Target: a change in volume per atom of -4.5 % for B2PN (Cmm2), within 0.4 %. The setting varied is pressure, and each run is carried out with PBE+D3(BJ) in VASP 6.6.1. Calculations can be carried out only at 1.5, 3, 4.5 and 6 GPa, so any answer is restricted to these settings.

A first calculation at 4.5 GPa returns -10.9 %. Since the value is too low and one run gives no sense of direction, 1.5 GPa is tried next. The result is -4.6 %. This meets the target of -4.5 % within the tolerance, which concludes the search.